The question was which of 10 crystals of two elements had a shear modulus of 243 GPa, within 4 GPa. It was answered by PET-MAD-S 1.6+D3(BJ) calculations in UPET 0.3.1, one candidate after another. The table below lists the mean nearest-neighbour distance of the candidates, taken from earlier calculations.

```
candidate          mean nearest-neighbour distance (Å)
TaN (I4_1md)                                    2.2009
MgCl2 (CdI2 type)                               2.4967
TaP (I4_1md)                                    2.5119
GaSb (wurtzite)                                 2.6422
WS2 (P6_3/mmc)                                  2.4080
AsP5 (Cm)                                       2.2420
TaAs (I4_1md)                                   2.5990
InP (wurtzite)                                  2.5432
InTe (P-6m2)                                    2.8155
SnO2 (Pa-3)                                     2.0771
```

In earlier results for crystals of two elements, those with a larger mean nearest-neighbour distance mostly had a lower shear modulus, and this trend guided the search.

WS2 was taken as the first candidate. Its shear modulus was 46 GPa. To raise the value, a smaller mean nearest-neighbour distance was needed. TaN, with a mean nearest-neighbour distance of 2.2009 Å, came next and gave 245 GPa. With this, the crystal matching 243 GPa had been found, after two runs.